Which of 10 crystals of space group I-4 has an effective hole mass of 1.33 mₑ (tolerance 0.09 mₑ)? Candidates are evaluated sequentially with TASK in VASP 6.6.1. Structural relaxation was performed with r2SCAN before the property calculations.

For each candidate, the band gap is available from earlier calculations and is given in the table below.

| candidate | band gap (eV) |
|---|---|
| Cd2SiGeAs4 | 1.114 |
| Cd2SiGeP4 | 2.019 |
| YV2GaO8 | 2.678 |
| TiSnS4 | 1.625 |
| HfSnS4 | 2.379 |
| YV2InO8 | 2.889 |
| MgCdSi2P4 | 2.236 |
| BaCaW2S8 | 1.904 |
| LuYV2O8 | 3.398 |
| TlCu2BSe4 | 0.375 |

Previous results for crystals of space group I-4 establish a tendency for the effective hole mass to be larger where the band gap is larger. The search makes use of this.

Starting with Cd2SiGeP4, the effective hole mass is 0.31 mₑ.

The value falls short of the target. YV2InO8, whose band gap is larger at 2.889 eV, is calculated next. It gives 2.54 mₑ.

Linear estimate: band gap of about 2.417 eV. Among the remaining candidates, HfSnS4 (2.379 eV) is nearest and yields 1.39 mₑ.

This is the crystal that was sought, and the search ends.